Among 10 films that contain silicon, one with an ionisation energy of 5.02 eV to within 0.08 eV is sought. Each candidate in turn is calculated with LDA in SIESTA 5.4.2.

For each candidate the band gap is already known from earlier work of this kind and appears in the table that follows.

```
candidate           crystal structure                    film  band gap (eV)
Zr3Si3Br2N6F4(010)                  –  7 Å, Br at the surface            2.7
ZnSiSb2(11-20)                   P3m1                   4.3 Å            0.8
SiC(110)                  zinc blende         4.6 Å, H-capped            2.6
Zr3Si3H2N6F4(010)                   –   7 Å, H at the surface            2.5
Si3Ge(110)                       Pmma         6.9 Å, H-capped            1.8
ZnSiN2(11-20)                    P3m1                   9.1 Å            1.3
CaSiGe(11-20)                     R3m                   9.7 Å            0.1
SiO2(001)                      rutile                   8.1 Å            2.4
HfSiO4(110)                  I4_1/amd                   7.0 Å            4.3
In2SiS(11-20)                     R3m                   6.4 Å            0.3
```

For films that contain silicon, previous results indicate that the ionisation energy is mostly higher where the band gap is larger. The search uses this to select candidates.

For HfSiO4(110), the first candidate, the calculated ionisation energy is 8.04 eV. The result is too high. The next candidate therefore has a smaller band gap: ZnSiN2(11-20), at 1.3 eV, which gives 5.27 eV. A straight line through the last two results suggests a band gap near 1.0 eV. ZnSiSb2(11-20), at 0.8 eV, is the nearest remaining candidate and yields 5.16 eV. By a linear estimate, a band gap of about 0.2 eV should meet the target. Among the remaining crystals, In2SiS(11-20) lies nearest with 0.3 eV. Its result is 4.98 eV. With this result the search is complete after four runs, and this crystal is the one sought.